Among 10 crystals of space group Fm-3m, we look for a bulk modulus of 170.50 GPa, within 6.00 GPa. Calculations with SevenNet-0 in SevenNet test the candidates one after another.

Each candidate has a known volume per atom. These values come from earlier calculations and are listed below.

```
candidate	volume per atom (Å³)
Li3Sb	17.519
TiSnPb2O6	13.270
HfFeIr6	14.762
Li3P	13.195
Li3Bi	18.820
In6IrSi2O8	15.652
CsGaCl3	29.785
Na2NbVO6	11.780
Li3As	14.329
Ba2ZrTaO6	14.772
```

Earlier results for crystals of space group Fm-3m show a trend. Those with a larger volume per atom mostly have a lower bulk modulus. This guides the choice. The first candidate is CsGaCl3. Its bulk modulus comes out at 21.39 GPa. That is too low. So a crystal with a smaller volume per atom comes next: Li3Bi, whose volume per atom is 18.820 Å³. It gives 29.37 GPa. Too low. We move to a smaller volume per atom and pick Na2NbVO6 (11.780 Å³). The result is 171.17 GPa. Close enough. This is the crystal with a result near 170.50 GPa, and no more candidates are needed.